### Finding the right formation energy among crystals of four elements

We search 9 crystals of four elements for a formation energy of −1.94 eV/atom, within 0.07 eV/atom, calculating one candidate after another with LDA as implemented in VASP.

For guidance, the table below gives the known mean atomic mass of every candidate.

| candidate | structure | mean atomic mass (u) |
|---|---|---|
| AlGa2InSb4 | Ima2 | 96 |
| RbSrLi2Se4 | I4mm | 63 |
| Sc2Al3GaN6 | P3m1 | 27 |
| BaSrHf2O6 | Fm-3m | 68 |
| YSc2AlN4 | R3m | 33 |
| In8CoCuPd2 | I4/mmm | 104 |
| VCo2MoAs4 | P-6m2 | 71 |
| LiY3Se2S3 | P-62m | 59 |
| Al2In2As3P | Pm | 67 |

For crystals of four elements, a higher mean atomic mass has mostly gone along with a higher formation energy in earlier results. That trend guides which candidate to try.

1. The first candidate is AlGa2InSb4, with a formation energy of −0.10 eV/atom.
2. The last result is too high, which points to a crystal with a lower mean atomic mass. For RbSrLi2Se4, with 63 u, we get −1.25 eV/atom.
3. That is too high, so we turn to a crystal with a lower mean atomic mass: LiY3Se2S3, whose mean atomic mass is 59 u. It gives −1.50 eV/atom.
4. With the result above the target, we try YSc2AlN4, whose mean atomic mass of 33 u is lower. Its result is −1.97 eV/atom.

This crystal fits the target of −1.94 eV/atom, which ends the search.